Using PBEsol in VASP 6.6.1, we search for the pressure at which the lattice parameter a of NiCu4Ag2 (I4mm) equals 2.712 Å within 0.003 Å. In this exercise, calculations are limited to 0, 4, 8, 12 and 16 GPa.

We start at 0 GPa and get 2.765 Å. At this point the result is too high, and pressure usually shortens the lattice parameters. The search therefore continues with 4 GPa, which yields 2.744 Å.

This is an improvement, but not yet enough, so we continue to 8 GPa and get 2.726 Å. From a straight line through the last two points, the target should lie near 11.1 GPa. The closest setting we can use is 12 GPa, and there the result is 2.711 Å. That meets the target of 2.712 Å within the tolerance, and the search ends.